# Finding a crystal with the right Debye temperature among crystals that contain indium

We have 12 crystals that contain indium, and we want the one whose Debye temperature comes to 605 K, give or take 20 K. Each candidate gets its own PET-MAD-S 1.6+D3(BJ) calculation in UPET 0.3.1. The table below lists the mean nearest-neighbour distance for each candidate, taken from earlier calculations.

\begin{tabular}{lrr}
\hline
candidate & structure & mean nearest-neighbour distance (Å) \\
\hline
YGa4InN6 & Cm & 1.982 \\
In4TeS3 & Pm & 2.572 \\
Y2ScInN4 & R3m & 2.342 \\
YSc2InN4 & P2/m & 2.280 \\
Sc3AlIn2N6 & Cm & 2.172 \\
Ga3In2P5 & C2 & 2.389 \\
Ga4InAs5 & I-4 & 2.461 \\
AlGaIn3Sb5 & Cm & 2.696 \\
AlGaIn2Sb4 & I-42m & 2.702 \\
Al2Ga2InAs5 & Cm & 2.457 \\
Sc2In2Sb3F3 & C2 & 2.419 \\
Al3GaIn2N6 & P31c & 1.933 \\
\hline
\end{tabular}

Earlier results for crystals that contain indium show that those with a larger mean nearest-neighbour distance mostly have a lower Debye temperature, and we use this to guide the choice. Starting with Sc2In2Sb3F3, the Debye temperature is 162 K. As the result falls short of the target, Al3GaIn2N6, with a smaller mean nearest-neighbour distance of 1.933 Å, is calculated next and gives 611 K. That settles it: this is the crystal we were looking for, found after two runs.